A target density of states near the Fermi level and where to find it among crystals of space group R-3m that contain sulfur

Which of these 10 crystals of space group R-3m that contain sulfur has a density of states near the Fermi level of 0.464 states/eV per atom, within 0.030 states/eV per atom? The density of states near the Fermi level is calculated for one candidate at a time with PBEsol in VASP. Here is the mean nearest-neighbour distance of each candidate, from earlier calculations.

```
candidate  mean nearest-neighbour distance (Å)
TiNbS4                                  2.4480
Co3Pb2S2                                2.3094
Na6CS                                   2.7083
Mn4CdS5                                 2.5008
Pb2SO                                   2.7009
Co3PtGeS2                               2.2598
Co3Sn2S2                                2.2822
TiS                                     2.4046
Cd2TeS                                  2.8076
Co3Ge2S2                                2.2379
```

Among crystals of space group R-3m that contain sulfur, a larger mean nearest-neighbour distance has mostly gone with a lower density of states near the Fermi level in earlier results. That guides the choice here.

The search opens with Pb2SO, whose density of states near the Fermi level is 0.020 states/eV per atom. The result is too low. We move to Co3Pb2S2, whose mean nearest-neighbour distance is smaller at 2.3094 Å, and get 0.609 states/eV per atom. By a linear estimate, the target needs a mean nearest-neighbour distance of about 2.4058 Å. Among the remaining crystals, TiS is closest at 2.4046 Å. Its result is 0.792 states/eV per atom. With TiS the result moved further from the target, so the mean nearest-neighbour distance is only a rough guide. We continue. Since the result is too high, we turn to Mn4CdS5, which has a larger mean nearest-neighbour distance (2.5008 Å). It gives 0.468 states/eV per atom. That fits the target of 0.464 states/eV per atom. The crystal is found after four runs.